Aim: find the thickness of a film with (110) faces at which Ni (fcc) has a mean nearest-neighbour distance of 2.4451 Å, within 0.0050 Å. Calculations with PET-OMat-S in UPET 0.3.1. Available settings for the runs: 3.7, 8.6, 13.5 and 18.4 Å. No other values can be run.

At 3.7 Å the first run gives 2.3482 Å. The starting setting was the end of the available range, and its value was too low. The search can move in one direction only. Next: 13.5 Å, giving 2.4292 Å. Still short of the target. Next run further on, at 18.4 Å: 2.4423 Å. That meets the target 2.4451 Å within tolerance. Search stopped after three runs.

Below is a list of each run from first to last.

```
thickness (Å),mean nearest-neighbour distance (Å)
3.7,2.3482
13.5,2.4292
18.4,2.4423
```